Thickness of a film with (110) faces needed to reach a target density of states near the Fermi level in Hf2Pd (I4/mmm)

Using PBE in CP2K 2026.2, we determine at which thickness of a film with (110) faces the density of states near the Fermi level of Hf2Pd (I4/mmm) comes to 1.24 states/eV per atom, within 0.02 states/eV per atom. Before these calculations, the structures had been relaxed with another method, PBEsol. Keep in mind that runs exist only for 4.6, 6.9, 9.2 and 11.5 Å, so the answer must be one of these settings.

The first run, at 11.5 Å, gives 0.77 states/eV per atom. Run one used an extreme setting and fell short of the target. With only one direction left to try, 9.2 Å came next and gave 0.81 states/eV per atom. Going on in the same direction, the next calculation is at 6.9 Å. It gives 1.14 states/eV per atom. Since the last step helped but fell short, we move further, to 4.6 Å, where the value is 1.23 states/eV per atom. The run at 4.6 Å gives 1.23 states/eV per atom, which meets the target. In total the search needed four runs.